For ZrGe2N4 (R3m), the strain along [0001] under uniaxial stress is sought at which the minimum direct gap equals 1.05 eV to within 0.02 eV. The runs use PBEsol in ABINIT 10.8.3. Calculations can be done at -1.5, 0, +1.5 and +3 % and at no other setting.

The first value, obtained at +1.5 %, is 0.83 eV.

The value is too low. Since a single run does not show the direction, a second one follows at +3 % and gives 0.76 eV.

The last step went the wrong way, so the next run is at 0 %, on the other side. It gives 0.94 eV.

A straight line through the two latest results crosses the target near -1.8 %. The closest available setting is -1.5 %, and it yields 1.06 eV.

The result lies close enough to 1.05 eV, so the search stops after four runs.

All runs described in this section are collected in the following table in the order they were carried out.

| strain (%) | minimum direct gap (eV) |
|---|---|
| 1.5 | 0.83 |
| 3 | 0.76 |
| 0 | 0.94 |
| -1.5 | 1.06 |